Our task is to find the strain along [110] under uniaxial stress at which HfNi5 (F-43m) has a transverse strain of -1.037 %, within 0.100 %. We shall do this by running SevenNet-0 calculations in SevenNet. Each calculation has to use one of the settings listed here: -3, -1.5, +1.5 and +3 %.

The first run, at -1.5 %, gives 0.528 %. At the moment the value is too high. It helps to recall that a crystal that is stretched in one direction usually shrinks across it. Following this, we choose +1.5 %, and the result is -0.514 %.

The last two runs define a straight line, which crosses the target near +3.0 %. The closest setting on offer is +3 %. It gives -1.012 %. This lies within the tolerance, so the search is finished after three runs.